### Finding one of the crystals that contain strontium with the wanted mean nearest-neighbour distance

The question for this part of the work was which of 11 crystals that contain strontium reaches a mean nearest-neighbour distance of 3.18 Å, within 0.04 Å. We answered it with PBEsol calculations in VASP, one candidate after another. The table below gives the mean atomic mass of each candidate, which was known before the search began.

| candidate | structure | mean atomic mass (u) |
|---|---|---|
| SrEuTl4 | P-6m2 | 176.18 |
| SrCaPd4As4 | C2/m | 85.31 |
| SrLiIn3P4 | P-43m | 62.55 |
| SrZrFe2O6 | Imm2 | 38.65 |
| Sr2Ca2As2O | I4/mmm | 60.18 |
| Sr3Hf2TaO9 | P-3m1 | 62.99 |
| Sr2HfCrO6 | Fm-3m | 50.17 |
| SrCa2Se3 | P-3m1 | 67.45 |
| SrTe2 | I4/mcm | 114.27 |
| SrSn | Cmcm | 103.16 |
| Ba3SrHg2Bi4 | Cm | 173.67 |

Within crystals that contain strontium, earlier results show the mean atomic mass and the mean nearest-neighbour distance rising together for the most part, with a higher mean atomic mass mostly meaning a larger mean nearest-neighbour distance, and this informed the order of the search.

We began with SrCa2Se3 and obtained a mean nearest-neighbour distance of 2.98 Å. As that fell short of the target, SrCaPd4As4 followed, a crystal with a higher mean atomic mass (85.31 u), and it gave 2.66 Å. Against our expectation, SrCaPd4As4 took us further from the target, which shows that the mean atomic mass is not the only factor involved. The search went on nonetheless. As that fell short of the target, SrTe2 followed, a crystal with a higher mean atomic mass (114.27 u), and it gave 3.00 Å. That was lower than wanted, so the search continued with Ba3SrHg2Bi4, which has a higher mean atomic mass at 173.67 u. Its result was 3.14 Å. The search therefore stopped with this crystal as the one being looked for.